I want to know at which strain along [001] under uniaxial stress the volume per atom of Zr3HfO8 (P-4m2) comes to 11.34 Å³, within 0.01 Å³. To find out, I run PBE calculations in GPAW. For this question, I am limited to -2.4, -1.6, -0.8 and 0 %.

My first run is at 0 %. The result is 11.41 Å³. My result is too high at this point. Since stretching a crystal usually gives it more volume, the next setting should be -1.6 %. It gives 11.27 Å³. A straight line through the last two runs reaches the target at about -0.80 %. The nearest setting available is -0.8 %, which gives 11.34 Å³. This result lies within the tolerance of the target value, so no further run is needed.

The following table gives all of these runs in the order in which I made them.

```json
[
  {"strain (%)": 0, "volume per atom (Å³)": 11.41},
  {"strain (%)": -1.6, "volume per atom (Å³)": 11.27},
  {"strain (%)": -0.8, "volume per atom (Å³)": 11.34}
]
```